We ask which of 9 crystals that contain zinc has a minimum direct gap of 1.2 eV, within 0.1 eV. We compute the minimum direct gap for one candidate at a time with PBE in Quantum ESPRESSO.

The following table lists the mean nearest-neighbour distance of every candidate from earlier calculations.

```
candidate        structure  mean nearest-neighbour distance (Å)
ZnHgPbTe3             P3m1                                2.832
LiZnAs        half-Heusler                                2.583
ZnPbS2                P3m1                                2.486
ZnCdTe2             Pmn2_1                                2.725
MgHf2ZnO6               R3                                2.037
Zn4CdSe5               R3m                                2.493
HfZn4Si2GeN8            P1                                1.867
Ba3ZnP2Se           P4/mmm                                2.795
Mg5ZnO6              P-6m2                                2.031
```

Among crystals that contain zinc, those with a larger mean nearest-neighbour distance mostly have a smaller minimum direct gap, according to earlier results. The search uses this trend.

The first candidate is Mg5ZnO6. Its minimum direct gap comes out as 2.8 eV.

The result is too high. We therefore pick a crystal with a larger mean nearest-neighbour distance: Zn4CdSe5, at 2.493 Å. It gives 0.8 eV.

By a linear estimate, the target corresponds to a mean nearest-neighbour distance of about 2.401 Å. ZnPbS2, at 2.486 Å, is the nearest remaining choice. It yields 1.7 eV.

The search ends without a match. The results so far and the search rule place the wanted crystal at a mean nearest-neighbour distance between 2.486 Å and 2.493 Å. No untried candidate has a mean nearest-neighbour distance in that range. The closest result was that of Zn4CdSe5, at 0.8 eV.